For Sr2HfTiO6 (Pmm2), the question is which strain along [100] under uniaxial stress gives an effective electron mass of 1.262 mₑ, with a tolerance of 0.010 mₑ. The runs use PBEsol in VASP. Calculations are available only at 0, +0.75, +1.5 and +2.25 %.

The first run, at +1.5 %, gives 1.305 mₑ. The value is too high, and a single run does not tell which direction to take, so a second run follows at 0 %, giving 1.504 mₑ. That moved away from the target. The next run therefore goes to the other side, at +2.25 %, and gives 1.260 mₑ. That is close enough to the target of 1.262 mₑ, and the search stops here.